**The Fermi velocity of AlFe (CsCl type) as a function of pressure**

At which pressure does the Fermi velocity of AlFe (CsCl type) reach 3.406 ×10⁵ m/s, within 0.007 ×10⁵ m/s? We answer this with PBEsol calculations in Elk. Only the settings 0, 2.5, 5 and 7.5 GPa are available for runs.

A first run at 0 GPa returns 3.259 ×10⁵ m/s. The first result, taken at an end of the range, was too low. This leaves only one direction open. Running with 5 GPa gives 3.358 ×10⁵ m/s. The last two runs define a line that meets the target near 7.4 GPa. Running at 7.5 GPa, the nearest setting, gives 3.403 ×10⁵ m/s. The value is close enough to the target, so the search ends after three runs.